## Screening of crystals that contain oxygen for a target volume per atom

The search concerned 8 crystals that contain oxygen. A volume per atom of 27.257 Å³, with a tolerance of 0.700 Å³, was to be found, and the candidates were calculated one at a time at the revPBE+D3(BJ) level with CP2K. Known values of the mean atomic mass for the candidates are listed as follows.

| candidate | mean atomic mass (u) |
|---|---|
| Ba3Ca3InBiO2 (P-4m2) | 88.8 |
| AlInO3 (R32) | 38.0 |
| BiClO (P4/nmm) | 86.8 |
| Ba3Ca3AlBiO2 (P-4m2) | 80.0 |
| Mg3ZnO4 (R-3m) | 25.3 |
| CO2 (I-42d) | 14.7 |
| BaSeO4 (F-43m) | 46.7 |
| Ba3Ca3GaBiO2 (P-4m2) | 84.3 |

Earlier results for crystals that contain oxygen show that those with a higher mean atomic mass mostly have a larger volume per atom. This is used to guide the choice of candidates.

For BaSeO4, calculated first, the result was 19.182 Å³. A result below the target was obtained, so Ba3Ca3AlBiO2 was selected, having a higher mean atomic mass of 80.0 u. The calculation gave 27.552 Å³. The target of 27.257 Å³ is thus met within the tolerance, and the search is concluded after two runs.